This search looks for the biaxial strain in the (0001) plane that brings the volume per atom of InCu3O2 (R-3m) to 15.274 Å³ within 0.020 Å³, using the chgnet package with CHGNet 0.3.0. The set of settings that can be run is fixed to 0, +1.2, +2.4 and +3.6 %.

Running at +2.4 % first, we obtain 15.155 Å³.

We know that stretching a crystal usually gives it more volume. With the current value too low, the workflow steps to +3.6 % and obtains 15.269 Å³.

This is within the tolerance of the target, so the search stops here.